**Search over share of Se replaced by S for the lattice parameter a of SnSe2 (single layer)**

Target for SnSe2 (single layer): lattice parameter a of 3.7449 Å, tolerance 0.0080 Å. The setting varied is share of Se replaced by S. Calculations use LDA in SIESTA. Only 0, 37.5, 62.5, 75 and 100 % are open for calculation.

Run 1: 62.5 %, result 3.7007 Å. Too low, and the direction is not yet known. Second run at 75 %: 3.6811 Å. A straight line through the last two runs reaches the target near 34 %. Nearest available setting 37.5 % gives 3.7421 Å. That meets the target of 3.7449 Å within tolerance. Search closed after three runs.